This search looks for the pressure at which the volume per atom of WSi2 (I4/mmm) equals 12.91 Å³, to within 0.05 Å³. All runs are done with PET-OMAD-S in UPET. The search is limited to the settings 0, 5, 10 and 15 GPa, since runs are possible there and nowhere else.

The search starts at 0 GPa. The result is 13.38 Å³.

The current result is too high, and pressure lowers the volume per atom. The search therefore continues with 10 GPa, which gives 12.82 Å³.

The target is enclosed by the runs at 0 GPa and 10 GPa. The next run, at 5 GPa, lies between them and gives 13.08 Å³.

Both 5 GPa and 10 GPa fall outside the tolerance, although the target of 12.91 Å³ lies between their results. They are neighbours, so no setting remains between them. The nearest result is that of 10 GPa, 12.82 Å³. A straight line through the two results meets the target near 8.3 GPa.